### A search of films that contain sodium for a given ionisation energy

Target: an ionisation energy of 5.8 eV, within 0.1 eV, among 9 films that contain sodium. Method: PBE0@PBE in GPAW 26.7.0, one candidate per run. The geometries come from a prior relaxation with PBE, a method other than the one used for the properties. Earlier calculations give the band gap for every candidate, as the following table shows.

```
candidate           crystal structure                     film  band gap (eV)
Na4ZrCO6(100)                      C2                    4.7 Å          4.639
Na2TaNbO6(11-20)                  R-3                   11.1 Å          5.371
Cs3Na6B3Se2O7(100)                  –   9 Å, Se at the surface          3.441
K3Na2Cl5(110)                       –  11 Å, Na at the surface          5.977
NaAuO2(100)                      C2/m                    8.9 Å          3.356
NaBiSeS(100)                   Pmn2_1                    6.3 Å          2.546
Na2Bi2TeS3(010)                    Cm                    4.2 Å          3.505
NaSbO3(10-11)                     R-3                    4.5 Å          4.780
NaHClF(11-20)                     R3m                   10.2 Å          6.917
```

Earlier results for films that contain sodium show that those with a larger band gap mostly have a higher ionisation energy. This guides the choice of the next candidate.

Starting with Cs3Na6B3Se2O7(100), the calculated ionisation energy is 4.6 eV. The value is too low, so the search turns to a larger band gap: NaSbO3(10-11), at 4.780 eV, gives 8.1 eV. Joining the last two results by a straight line gives a band gap of roughly 3.900 eV for the target. The nearest candidate left is Na2Bi2TeS3(010) (3.505 eV), and it gives 5.8 eV. With this the search is complete. This crystal meets the target of 5.8 eV within the tolerance.